**Crystals that contain tungsten: locating a crystal with a prescribed density of states near the Fermi level**

To identify a crystal with a density of states near the Fermi level of 0.51 states/eV per atom (tolerance 0.02 states/eV per atom) among 9 crystals that contain tungsten, r2SCAN calculations were run in VASP for one candidate at a time.

Known values of the mean atomic mass for all candidates were as follows.

| candidate | structure | mean atomic mass (u) |
|---|---|---|
| HfTiW2Mo2 | Imm2 | 131 |
| HfWC2 | R-3m | 97 |
| RhIrW6 | Pm-3 | 175 |
| ZrNbWC3 | P3m1 | 67 |
| VWN2 | Pmm2 | 66 |
| Nb2W3 | Fmmm | 147 |
| TaWN2 | P3m1 | 98 |
| ZrHfW2C4 | C2/m | 86 |
| Nb3VWC5 | R3m | 57 |

Earlier results for crystals that contain tungsten had shown a tendency for those with a higher mean atomic mass to have a higher density of states near the Fermi level as well, and the search made use of this.

1. The initial candidate, RhIrW6, gave a density of states near the Fermi level of 0.95 states/eV per atom.
2. The next candidate, HfWC2, was chosen for its lower mean atomic mass of 97 u, because the previous value was too high. It gave 0.26 states/eV per atom.
3. Fitting a straight line to the last two points gave a mean atomic mass of roughly 125 u for the target. The candidate nearest to this, HfTiW2Mo2 (131 u), gave 0.45 states/eV per atom.
4. A straight line through the last two results placed the target at a mean atomic mass of about 142 u. Of the remaining candidates, Nb2W3 came closest (147 u) and gave 0.51 states/eV per atom.

This crystal met the requirement, and the search ended after four runs.